Tuning the in-plane stress of ZrMoN2 (P-6m2) by biaxial strain in the (0001) plane

At which biaxial strain in the (0001) plane does the in-plane stress of ZrMoN2 (P-6m2) come to 2.769 GPa, within 0.400 GPa? We answer this with PET-OMAD-S calculations in UPET 0.3.1. Runs are available at -1, -0.5, +0.5 and +1 % and at no other setting.

Our first run uses −1 % and returns −4.230 GPa.

It is known that more stretching needs more tensile stress. As the present result is too low, the search continues with −0.5 % and finds −2.067 GPa.

Drawing a straight line through the last two results places the target near +0.62 %. We take +0.5 %, the nearest setting we can use, and obtain 2.002 GPa.

The change points the right way but falls short. We go on to +1 % and obtain 3.950 GPa.

Between +0.5 % and +1 %, two adjacent settings, the result passes through 2.769 GPa. Neither setting comes within the tolerance, and the search ends here. +0.5 % lies closest with 2.002 GPa. A straight line through both results meets the target at about +0.70 %.